**Biaxial strain in the (0001) plane as a means of setting the minimum direct gap of GaIn3Se3S (P3m1)**

The aim is to identify the biaxial strain in the (0001) plane for which GaIn3Se3S (P3m1) exhibits a minimum direct gap of 1.28 eV within 0.04 eV. The calculations employ PBE+D2 as implemented in Quantum ESPRESSO 7.5. The crystal structures were relaxed beforehand with PBE+D3(BJ). The available runs are restricted to settings of -4.5, -3, -1.5 and 0 %.

A first calculation is made at 0 %, giving 0.47 eV.

A result that is too low at the outermost setting leaves only one direction open. The subsequent run therefore used −1.5 %, for which the value was 0.74 eV.

A linear estimate from the last two runs gives about −4.5 %. The nearest setting that can be used is −4.5 %, yielding 1.27 eV.

This falls within the tolerance, and the search is accordingly concluded.